The task is to find the biaxial strain in the (0001) plane at which the volume per atom of CaGaSiH (P3m1) reaches 17.4 Å³, within 0.1 Å³. Each run is an r2SCAN calculation in VASP. Calculations can be performed at -3, -1.5, 0, +1.5 and +3 % only.

At +3 %, the first run yields 17.8 Å³. +1.5 % is chosen next because the value is too high and stretching a crystal usually gives it more volume. The calculation returns 17.4 Å³. The run at +1.5 %, with 17.4 Å³, meets the target of 17.4 Å³. In total the search needed two runs.